We have 9 crystals that contain oxygen and want one whose Young's modulus is 183.81 GPa, give or take 5.00 GPa. We calculate the Young's modulus for one candidate after another with SevenNet-l3i5 in SevenNet. We know the formation energy of every candidate from earlier calculations. The table shows them.

| candidate | structure | formation energy (eV/atom) |
|---|---|---|
| AlGa3Pb2O8 | P1 | -1.8754 |
| YAl3O6 | C2/m | -3.0537 |
| CuAsO | Pnma | -0.3443 |
| CsNbO3 | P4mm | -2.3861 |
| MgZnSi2O6 | Cm | -2.3069 |
| Ca6SiSnO2 | P4/mmm | -1.5497 |
| AlAsO4 | P3_221 | -1.9761 |
| Zr2TiSiO8 | I-4m2 | -3.1014 |
| MgZnO2 | Cm | -2.0366 |

For crystals that contain oxygen, earlier results tell us something useful: when the formation energy is higher, the Young's modulus is mostly lower. So we let the formation energy steer the search. Our first calculation, for MgZnO2, gives a Young's modulus of 111.92 GPa. That lands too low. We choose YAl3O6, which has a lower formation energy of -3.0537 eV/atom, and get 184.48 GPa. This crystal fits 183.81 GPa, and the search ends here after two runs.